For TaB2 (P6/mmm), we ask which share of Ta replaced by V gives a shear modulus of 225 GPa, with a tolerance of 4 GPa, and answer it with PET-OMAD-S runs in UPET 0.3.1. Runs can be performed at 0, 33.3, 66.7 and 100 %, but not at any intermediate setting.

Our first run is at 100 % and gives 234 GPa. A value that is too high at an end setting leaves only one direction open. Moving that way, we try 66.7 % next and find 214 GPa. We close the search with 100 % as the best setting, at 234 GPa, though it is outside the tolerance. The target of 225 GPa lies between the results for the neighbours 66.7 % and 100 %, and a straight line between them meets it at about 85 %.